Which of 11 crystals that contain hafnium reaches a density of 13.36 g/cm³ within 0.20 g/cm³? I address this with LDA calculations in VASP, one candidate after another. I use the known mean atomic mass of the candidates, given below, to guide the search.

| candidate | structure | mean atomic mass (u) |
|---|---|---|
| HfTiVN3 | P3m1 | 53.2 |
| HfTiWN3 | P3m1 | 75.4 |
| Ba2HfTiO6 | Amm2 | 59.7 |
| HfSiSnC | P3m1 | 84.3 |
| Hf2Nb3VN6 | P3m1 | 64.2 |
| Hf3SnO8 | P-43m | 65.2 |
| Hf2Ag | I4/mmm | 155.0 |
| HfPtGe | half-Heusler | 148.7 |
| HfTa3Al2C2 | P3m1 | 99.9 |
| Ba2HfReO6 | P4/mmm | 73.5 |
| SrHfMn2Ga10 | Pmmm | 76.7 |

Since earlier results for crystals that contain hafnium mostly pair a higher mean atomic mass with a higher density, I use the mean atomic mass to pick which candidate to try.

1. I begin with HfTiVN3 and find a density of 9.27 g/cm³.
2. Too low. A crystal with a higher mean atomic mass comes next, namely HfTa3Al2C2 at 99.9 u, which gives 11.56 g/cm³.
3. The last two results, joined by a straight line, place the target at a mean atomic mass of roughly 136.6 u. I take HfPtGe, whose mean atomic mass of 148.7 u is closest, and obtain 13.28 g/cm³.

The value agrees with 13.36 g/cm³ within the tolerance, so this crystal is the answer to the search.